Selecting among films that contain aluminium by electron affinity

To find which of 13 films that contain aluminium reaches an electron affinity of 2.469 eV within 0.090 eV, the candidates are calculated one after another with SIESTA 5.4.2 at the optB88-vdW level. Structural relaxation preceded the calculations and was performed with PBEsol. For each of the candidates, the band gap has already been calculated in earlier work, and these values are collected in the table below.

| candidate | crystal structure | film | band gap (eV) |
|---|---|---|---|
| Al2GaAs3(11-20) | P3m1 | 6.0 Å | 0.349 |
| YAlO3(11-20) | R-3c | 5.3 Å | 4.137 |
| Al2O3(0001) | – | 9 Å, Al at the surface | 5.074 |
| Al2B3SbN6(11-20) | – | 9 Å, Sb at the surface | 3.089 |
| AlIn2Sb2N(11-20) | P3m1 | 4.1 Å | 1.582 |
| AlIn2As3(100) | I-4m2 | 4.2 Å | 1.634 |
| Al3GaO6(0001) | – | 9 Å, Ga at the surface | 4.060 |
| ScAl3N4(010) | Cm | 8.0 Å | 2.562 |
| Sc3Al2N5(110) | I4/mmm | 8.7 Å | 0.943 |
| AlBiO3(11-20) | R3c | 8.0 Å | 2.063 |
| ScAl3O6(0001) | – | 9 Å, Sc at the surface | 2.389 |
| AlGa3In2N6(10-10) | P31m | 9.9 Å | 1.288 |
| Al2InB3N6(11-20) | – | 9 Å, In at the surface | 0.795 |

Earlier results for films that contain aluminium point to a common trend: where the band gap is larger, the electron affinity is mostly smaller. This relation guided the choice of candidates.

Beginning with AlGa3In2N6(10-10), one obtains an electron affinity of 4.259 eV. As the result exceeds the target, the search turns to a crystal with a larger band gap, namely Al2B3SbN6(11-20) (3.089 eV), and obtains 1.944 eV. A straight line through the last two results puts the target at a band gap of about 2.681 eV. Of the remaining candidates, ScAl3N4(010) comes nearest with 2.562 eV, and it gives 2.434 eV. This value matches the target of 2.469 eV within the tolerance, so this crystal is the one sought.